Biaxial strain in the (001) plane as a control on the density of AlGa2Sb3 (Imm2)

We ask at which biaxial strain in the (001) plane the density of AlGa2Sb3 (Imm2) reaches 4.890 g/cm³, within 0.009 g/cm³, and answer this with PBE calculations in VASP. It should be kept in mind that the calculations were restricted to 0, +1.2, +2.4 and +3.6 %.

The first run, at +3.6 %, gives 4.708 g/cm³. The current value is too low, and the physics offers a clear guide here: stretching a crystal usually lowers its density. Following this, the search turns to +2.4 %, where the value is 4.765 g/cm³.

From a linear estimate based on the last two runs, the target should lie near -0.2 %. A run at the nearest available setting, 0 %, gives 4.892 g/cm³. The value falls within the tolerance, and the search stops here, having used three runs.